Controlling the volume per atom of MoSeS (P-6m2) by biaxial strain in the (0001) plane

At what biaxial strain in the (0001) plane does the volume per atom of MoSeS (P-6m2) reach 17.986 Å³ within 0.040 Å³? Runs with PBE+D3(BJ) in VASP 6.6.1 settle this. Calculations are available only at -2.4, -1.6, -0.8 and 0 %, so the answer must be chosen from these settings.

Starting at −0.8 % gives 18.207 Å³. Because stretching a crystal usually gives it more volume, a value that is too high calls for a move to −1.6 %. That setting gives 17.967 Å³. The result is within the tolerance, which ends the search after two runs.